Among 12 crystals of four elements, a crystal is sought whose band gap is 4.614 eV, to within 0.100 eV. For this purpose the band gap is calculated candidate by candidate with r2SCAN using the unnamed plane-wave code. For all candidates the mean atomic mass is known in advance. The values are given in the following table.

| candidate | mean atomic mass (u) |
|---|---|
| Y2Sc3In3N8 (Cmm2) | 48 |
| Y2Sc3Al3N8 (Pmm2) | 32 |
| CrWSbO (P4/nmm) | 93 |
| LaAl2FeO6 (I-42m) | 34 |
| Al2Cu2SO3 (Pm) | 33 |
| TaSn2BiO6 (P4/mmm) | 72 |
| MgZnSi4O10 (Amm2) | 23 |
| La2HS2F (P-6m2) | 60 |
| HfTi2Pb3O9 (Cm) | 69 |
| Eu2MnCrSb4 (Imm2) | 112 |
| CsTl3Sn2Cl12 (P-4m2) | 78 |
| Ga4GeSb2Se (I-42m) | 84 |

In earlier results for crystals of four elements, the band gap mostly falls as the mean atomic mass rises, a higher mean atomic mass going with a smaller band gap. This trend guides the selection. A value of 0.327 eV results for Ga4GeSb2Se, the first candidate. Since the value falls short of the target, a candidate with a lower mean atomic mass is chosen, namely MgZnSi4O10 (23 u). The calculation yields 4.676 eV. This crystal meets the target of 4.614 eV within the tolerance and is thus the one that was sought. The search required two runs.